A band gap of 1.008 eV, within 0.040 eV, is looked for among 14 crystals of space group Cm that contain phosphorus. Candidates are calculated singly with PBE in GPAW. Prior to these calculations, the structures were relaxed with PBEsol.

For each candidate, the mean atomic mass is known beforehand. These values are listed here.

```
candidate      mean atomic mass (u)
Si2SnPbAs2P2                     74
Ga3SbAsP                         73
Al6Sb3AsP2                       55
BaSr3Mg2P3Cl3                    54
Ga3In3SbAs2P3                    77
WMoAs2P2                         82
Ge2SnPbAs2P2                     85
Al4In4SbAs3P4                    65
Ga6PN5                           43
Ga4Sb2AsP                        79
Al2In3As2P3                      64
ReMoAs2P2                        82
Ga4SbAs2P3                       64
WMo4As4P                         90
```

For crystals of space group Cm that contain phosphorus, earlier results indicate that the band gap is mostly smaller when the mean atomic mass is higher. This trend was applied when selecting candidates.

1. The search is started with WMoAs2P2. Its band gap is found to be 0.000 eV.
2. The result is below the target. Ga6PN5, whose mean atomic mass is lower (43 u), is calculated next, and 1.033 eV is obtained.

Ga6PN5 meets the target with 1.033 eV, after two runs.